Our task is to find, among 11 crystals that contain oxygen, a crystal with a band gap of 5.8 eV, within 0.1 eV. Each candidate gets its own PBEsol+D3 calculation in SIESTA. Before these calculations, we relax the crystal structures with a different method, PBEsol.

The mean atomic mass is known for each crystal, and we list it below:

| candidate | structure | mean atomic mass (u) |
|---|---|---|
| LuGa2InO6 | R3 | 52.52 |
| Li3PO4 | Pnma | 14.47 |
| LaAl2BiO6 | P4_2/mcm | 49.78 |
| MgZn5O6 | P31m | 37.27 |
| AlGa2InO6 | P-3m1 | 37.72 |
| Cd2As2O7 | C2/m | 44.24 |
| MgZnSiO4 | I2_12_12_1 | 25.97 |
| LiAlO2 | P4_12_12 | 16.48 |
| ZnSiO3 | Imm2 | 28.29 |
| Li2GeO3 | Cmc2_1 | 22.42 |
| KLaSn2O6 | P4/mmm | 51.14 |

Here the mean atomic mass helps us. For crystals that contain oxygen, earlier results show that a higher mean atomic mass mostly means a smaller band gap, so we pick candidates accordingly.

We start with Cd2As2O7, and its band gap comes out at 1.6 eV. That lands too low. We choose Li3PO4, which has a lower mean atomic mass of 14.47 u, and get 5.8 eV. Here we find it: this is the crystal we are after.